# Finding the pressure that gives NiPtSi (half-Heusler) a chosen density

Which pressure gives NiPtSi (half-Heusler) a density of 11.116 g/cm³? The tolerance is 0.050 g/cm³. Runs with PBE in the unnamed plane-wave code settle this. Only the settings 0, 5, 10, 15 and 20 GPa are available for runs.

A first calculation at 0 GPa yields 10.566 g/cm³. The value so far is too low. It is known that pressure raises the density. The next setting is chosen on the side this points to. That setting is 5 GPa. It gives 10.857 g/cm³. A linear estimate from the last two runs puts the target near 9.5 GPa. The run is made at 10 GPa, the closest setting. The result is 11.122 g/cm³. The tolerance is met. The search is complete after three runs.

The following table records each run described above, from first to last.

| pressure (GPa) | density (g/cm³) |
|---|---|
| 0 | 10.566 |
| 5 | 10.857 |
| 10 | 11.122 |